The pressure required for a given volume per atom of Ca3NCl3 (Pm-3m)

The question considered here is at which pressure the volume per atom of Ca3NCl3 (Pm-3m) reaches 21.172 Å³, to within 0.040 Å³. It is answered by calculations with PBEsol in ABINIT. The available settings are restricted to 0, 0.5, 1 and 2 GPa, and no intermediate values can be computed.

At 0 GPa, the starting point, the result is 21.526 Å³.

At this stage the result is too high. It is known that pressure lowers the volume per atom, and the search therefore moves to 1 GPa, where the value is 21.154 Å³. It agrees with the target of 21.172 Å³ within the tolerance, which concludes the search.